Task: tune the pressure until ZrCl4 (P2/c) has a lattice parameter b of 6.9481 Å, within 0.0300 Å. All runs are r2SCAN+D3(BJ) in VASP. The available settings are limited to 0, 1.5, 3 and 6 GPa, and the answer must be sought among these.

Starting point 6 GPa, result 6.7796 Å.

The value so far is too low. Since pressure usually shortens the lattice parameters, the next run uses 1.5 GPa, which gives 7.1089 Å.

Drawing a straight line through the last two points puts the target near 3.7 GPa. So next is 3 GPa: 6.9683 Å.

Close enough to 6.9481 Å, so we're done.